# Adjusting the strain along [100] under uniaxial stress to set the volume per atom of Nb8CN7 (C2/m)

For Nb8CN7 (C2/m), we searched for the strain along [100] under uniaxial stress yielding a volume per atom of 10.704 Å³ within 0.005 Å³, with each run calculated at the r2SCAN level in VASP 6.6.1. Runs can be carried out only at -1, -0.5, 0, +0.5 and +1 %, with no intermediate settings.

At +0.5 %, the initial run returns 10.730 Å³.

So far the value is too high. It is known that stretching a crystal usually gives it more volume, and the search therefore continues with 0 %, for which we obtain 10.704 Å³. The result lies close enough to 10.704 Å³ to fall within the tolerance, and no further runs are needed.